The target is a band gap of 0.94 eV for GeTe (R3m), with a tolerance of 0.01 eV. The setting to be varied is the biaxial strain in the (0001) plane. All runs use HSE06@PBE in GPAW 26.7.0. Before these calculations, all structures were relaxed with PBE. The choice of setting is limited. A run can be made at 0, +0.75, +1.5 and +2.25 % only.

A first calculation at 0 % yields 0.85 eV. The value from the first run is too low. That run used the outermost setting, so nothing lies further in that direction. We therefore turn to +0.75 %, and obtain 0.89 eV.

A straight line through the two latest results suggests about +1.69 %. Since +1.5 % is the nearest setting, we run there. It gives 0.94 eV. This lies within the tolerance of the target, so the search ends.